### Finding the biaxial strain in its plane that gives GaInSe2 (single layer) the band gap we want

For GaInSe2 (single layer), we look for the biaxial strain in its plane that brings the band gap to 1.485 eV, within 0.020 eV. Each run uses PBEsol in VASP. The settings we can actually compute are -0.75, 0, +0.75 and +1.5 %, and that is the full list.

Our first try is at -0.75 %, and it comes out at 1.665 eV. Starting at an end of the range, we get a value that is too high. That leaves one direction to search in. +0.75 % comes next and gives 1.486 eV. We now hit 1.485 eV within the tolerance, which finishes the search after two runs.